Adjusting pressure to reach a set lattice parameter c in Li2CuAgS2 (P-6m2)

The aim was to find the pressure at which the lattice parameter c of Li2CuAgS2 (P-6m2) reached 5.8544 Å, within 0.0400 Å. Calculations with LDA in GPAW were used to answer this. Calculations could be carried out only at 0, 4, 8 and 12 GPa.

The search began at 0 GPa, which gave 6.4655 Å. At this point the result was too high. It is known that pressure usually shortens the lattice parameters. The search therefore moved to 4 GPa, which gave 6.0884 Å.

The last two runs, joined by a straight line, pointed to about 6.5 GPa. At 8 GPa, the closest available setting, the result was 5.8441 Å. This value was accepted as within the tolerance, which ended the search.